### Finding the pressure that gives MnAu2 (I4/mmm) a chosen minimum optical phonon frequency

We want to find the pressure at which MnAu2 (I4/mmm) has a minimum optical phonon frequency of 113.3 cm⁻¹, give or take 1.0 cm⁻¹. To find it, we run PBE calculations in VASP. The available settings are limited to 0, 5, 10 and 15 GPa.

The first run, at 0 GPa, gives 101.9 cm⁻¹. The value from the first run, made at one end of the range of settings, is too low. The remaining candidates all lie on one side of it. Taking 10 GPa next, we get 121.7 cm⁻¹. From a straight line through the previous two runs, the estimate is about 5.8 GPa. The next run is at 5 GPa, as near to it as we can get, giving 112.6 cm⁻¹. The result falls within the tolerance, so the search is finished after three runs.

The table below lists all the runs described above, in the order in which they were made.

| pressure (GPa) | min. optical phonon at Γ (cm⁻¹) |
|---|---|
| 0 | 101.9 |
| 10 | 121.7 |
| 5 | 112.6 |